The task is to find the biaxial strain in the (100) plane at which GaAlN2 (Pm) has a minimum direct gap of 2.56 eV, to within 0.03 eV. The calculations use PW91 in GPAW. The crystal structures used here had been relaxed beforehand with PBEsol. Only the following settings are available for runs: -1.5, -0.75, 0, +0.75 and +1.5 %.

We begin at 0 % and obtain 2.40 eV. This is too low, and one run cannot tell us which way to go. A second run at -0.75 % gives 2.49 eV. A straight line through the last two runs reaches the target at about -1.33 %. The nearest available setting is -1.5 %, which gives 2.57 eV. This result is close enough to the target of 2.56 eV, and we stop here after three runs.